# Finding the biaxial strain in the (0001) plane that gives MoS2 (R3m) the wanted maximum zone-centre phonon frequency without LO shift

At which biaxial strain in the (0001) plane does the maximum zone-centre phonon frequency without LO shift of MoS2 (R3m) reach 460.91 cm⁻¹, within 0.50 cm⁻¹? We answer this with calculations using PBE+D3(BJ) in VASP 6.6.1. Only the settings -1, -0.5, 0, +0.5 and +1 % can be used for the runs, so we have to pick from this list.

At 0 %, the first calculation gives 463.13 cm⁻¹. That is too high, and one run alone does not tell us which way to go, so we make a second run at -1 %. It gives 467.47 cm⁻¹.

Following a straight line through the last two runs, the target should be at about +0.51 %. So we try +0.5 %, the nearest available setting, and get 460.77 cm⁻¹. This result is within the tolerance, and we are done after three runs.

Here are all the runs from this walkthrough, shown in the order we ran them.

| strain (%) | max. phonon at Γ, no LO shift (cm⁻¹) |
|---|---|
| 0 | 463.13 |
| -1 | 467.47 |
| 0.5 | 460.77 |